At which pressure does the minimum direct gap of AsI3 (R-3) reach 2.184 eV, within 0.020 eV? Calculations with r2SCAN+D3(BJ) in VASP answer this. The choice of setting is restricted to 0, 1, 2 and 4 GPa.

The search begins at 0 GPa, giving 2.433 eV.

With the first run at an extreme setting giving too high a value, the search can continue on one side only. It continues with 2 GPa, which gives 2.111 eV.

With the target between the results at 0 GPa and 2 GPa, the next run at 1 GPa gives 2.193 eV.

This meets the target within the tolerance, and no further runs are needed.

Between the runs, interpolation gives 2.184 eV at about 1.11 GPa.